# Searching crystals of four elements for a target band gap

The aim is to find, among 15 crystals of four elements, one with a band gap of 4.32 eV (tolerance 0.20 eV). Candidates are calculated one by one using LDA in GPAW. All structures were relaxed with r2SCAN in an earlier step, and were not relaxed again for these calculations.

Each candidate's mean atomic mass, known in advance, is as follows.

```
candidate   structure  mean atomic mass (u)
BaCaTi2O6        Pmm2                 36.91
BeCu2SnSe4       Aem2                 71.34
ZrHf2GeO8       P-42m                 54.07
CdCu2SnSe4        I-4                 84.26
AlGa2As2P        Imm2                 57.87
YScNb2O8           P2                 37.31
GaIn5As3N3       P3m1                 75.88
Sr2NbAlO6       Fm-3m                 39.11
Ga2TeSeS           Cc                 75.62
Ti2TaNbSi8         Pm                 49.52
BaGeH2O4        I-42d                 34.50
TaNbAl2O8          P2                 37.98
CaHgSO         P6_3mc                 72.18
BaSr2Ti3O9      P-3m1                 40.01
AlGaIn2O6          Cm                 42.23
```

Earlier work on crystals of four elements suggests that their mean atomic masses and band gaps mostly move in opposite directions, a higher mean atomic mass going with a smaller band gap. That guided the selection here.

First candidate: AlGaIn2O6, 1.78 eV.

Too low. Moving to a lower mean atomic mass, the search takes BaGeH2O4, at 34.50 u, which returns 4.20 eV.

This crystal is therefore the one sought, and the search ends here.